Which of 13 crystals that contain zirconium has a maximum zone-centre phonon frequency without LO shift of 887 cm⁻¹, to within 30 cm⁻¹? The maximum zone-centre phonon frequency without LO shift is calculated with MACE-MPA-0 in MACE, one candidate at a time.

The following table lists the mean nearest-neighbour distance of the candidates, as found in earlier calculations.

```
candidate    structure  mean nearest-neighbour distance (Å)
ZrW4C5           P-6m2                                2.200
ZrHf2O6           C222                                1.956
La3Zr3In2C2      P-4m2                                2.584
ZrTiTa2O8         Pmm2                                2.013
Mg2ZrSnO6        Fm-3m                                2.193
Zr10AlSnPb6      P-31m                                2.937
Zr3Hf4Mn          Pmm2                                2.959
ZrHfTiO6          Imm2                                2.140
BaNaZrNbO6       F-43m                                2.215
Zr2HfTiN2         Amm2                                2.184
ZrHf2NbS8        P-4m2                                2.532
ZrSnSe4           Imma                                2.734
ZrHfTi2N4         P4mm                                2.120
```

In earlier results for crystals that contain zirconium, those with a larger mean nearest-neighbour distance have mostly had a lower maximum zone-centre phonon frequency without LO shift, so we choose candidates with this in mind.

Take Zr2HfTiN2 first. Its calculated maximum zone-centre phonon frequency without LO shift is 501 cm⁻¹. The result is below the target. The next candidate should have a smaller mean nearest-neighbour distance, and ZrHf2O6, at 1.956 Å, gives 887 cm⁻¹. That matches the target of 887 cm⁻¹, so this crystal is the one sought.